For LiSbO3 (R-3), we looked for the biaxial strain in the (11-20) plane at which the volume per atom was 11.6 Å³, give or take 0.1 Å³. We ran PBE in CP2K at one setting after another. We could only run calculations at -4.5, -3, -1.5 and 0 %, so we limited the search to these settings.

As a starting point we chose -1.5 %. The result was 11.9 Å³.

We were too high at this stage. Since stretching a crystal usually gives it more volume, we moved to -4.5 %, on the side that should correct this. That run gave 11.4 Å³.

Using a linear estimate from the last two runs, we expected the target at about -3.3 %. The run at -3 %, the nearest available setting, gave 11.7 Å³.

That result fell within the tolerance of the target, and we ended the search after three runs.